Matching a target transverse speed of sound within crystals that contain silicon

Question: which of 14 crystals that contain silicon reaches a transverse speed of sound of 3.5 km/s, within 0.2 km/s? I answer it one calculation at a time, with PET-OMAD-S in UPET.

From previous calculations, the candidates have the following volumes per atom:

| candidate | structure | volume per atom (Å³) |
|---|---|---|
| Ti7TaSi8 | Pmmm | 14.34 |
| Ag2HgSiTe4 | I-42m | 30.80 |
| Si4Ge5Sn | Imm2 | 22.47 |
| TiPtSiGe | Pm | 15.69 |
| Si2GeSn3 | I-4m2 | 27.22 |
| WSiC2 | R3m | 11.50 |
| Ti4PdPt3Si2Sn2 | Cmm2 | 17.93 |
| TiNbSi2 | Cmmm | 14.97 |
| SiC | R-3m | 10.86 |
| Si3Ge5 | P-43m | 21.57 |
| HfTi3Si2Ge2 | Pm | 15.64 |
| Zr2TiTaSi8 | Amm2 | 15.25 |
| Si3GeO8 | Immm | 8.24 |
| ZrHfCo4Si4 | Cmmm | 13.06 |

I rely on a trend seen in earlier results for crystals that contain silicon: a larger volume per atom usually means a lower transverse speed of sound. I start with Ti4PdPt3Si2Sn2. Its transverse speed of sound comes out at 2.6 km/s. That is below the target. Next is TiNbSi2, with a smaller volume per atom of 14.97 Å³. Result: 3.2 km/s. A straight line through the last two results puts the target at a volume per atom of about 13.49 Å³. Of those left, ZrHfCo4Si4 comes nearest, at 13.06 Å³. It gives 3.7 km/s. ZrHfCo4Si4 meets the target with 3.7 km/s.